## Searching crystals of two elements for a wanted maximum zone-centre phonon frequency without LO shift

This search covers 12 crystals of two elements. The target is a maximum zone-centre phonon frequency without LO shift of 272.91 cm⁻¹, within 10.00 cm⁻¹. We run PET-OMAD-S in UPET for one candidate at a time. For each candidate, the volume per atom is known from earlier work. Here are the values.

| candidate | structure | volume per atom (Å³) |
|---|---|---|
| Si3Ge | Fmm2 | 21.76 |
| Al2S3 | Cc | 21.22 |
| SrH2 | Pnma | 14.25 |
| NbP | WC type | 15.53 |
| YCd | CsCl type | 25.10 |
| Zr3Sn | Pm-3n | 21.48 |
| V3Si | Pm-3n | 12.52 |
| AlRh | CsCl type | 13.10 |
| LuSe | rock salt | 22.03 |
| Al3Pt | P-6m2 | 15.57 |
| Zr2Au | I4/mmm | 20.47 |
| LiIn | Fd-3m | 19.47 |

Which candidate comes next? For crystals of two elements, earlier results help. A larger volume per atom there mostly means a lower maximum zone-centre phonon frequency without LO shift. We start with SrH2. Its maximum zone-centre phonon frequency without LO shift comes out as 1042.95 cm⁻¹. Too high. We move to a larger volume per atom and choose YCd, whose volume per atom is 25.10 Å³. The result is 127.17 cm⁻¹. A linear estimate from the last two results gives a volume per atom of about 23.37 Å³. Among the crystals left, LuSe is nearest, at 22.03 Å³. It gives 144.62 cm⁻¹. The value is below the target. So the next crystal should have a smaller volume per atom. LiIn has 19.47 Å³, and it gives 278.82 cm⁻¹. This value is close enough to 272.91 cm⁻¹. We have found our crystal.